Crystals that contain indium: search for a crystal with the required maximum zone-centre phonon frequency without LO shift

The task was to find which of 9 crystals that contain indium has a maximum zone-centre phonon frequency without LO shift of 120 cm⁻¹, within 20 cm⁻¹. The maximum zone-centre phonon frequency without LO shift was calculated for one candidate at a time with PBEsol in VASP. The candidates and their known mean atomic mass were as follows.

```
candidate             mean atomic mass (u)
In3Cu5O4 (C2)                         60.5
GaIn3S4 (I-42m)                       67.8
InCuSn2 (P4/mmm)                     103.9
GaIn3P4 (I-43m)                       67.3
AlInBi2 (R3m)                        139.9
AlIn3Sb2P2 (Amm2)                     84.6
In2Cu (antifluorite)                  97.7
InBi (P4/nmm)                        161.9
Ga2InB2As5 (I-4m2)                    65.0
```

For crystals that contain indium, earlier results indicated that the maximum zone-centre phonon frequency without LO shift was mostly lower where the mean atomic mass was higher. The search made use of this. The first candidate was AlIn3Sb2P2, with a maximum zone-centre phonon frequency without LO shift of 355 cm⁻¹. Too high. The next candidate, AlInBi2, had a higher mean atomic mass (139.9 u) and gave 272 cm⁻¹. Since the value exceeded the target, InBi was chosen for its higher mean atomic mass of 161.9 u. The result was 121 cm⁻¹. The result met the target of 120 cm⁻¹ within the tolerance, so this was the crystal being sought.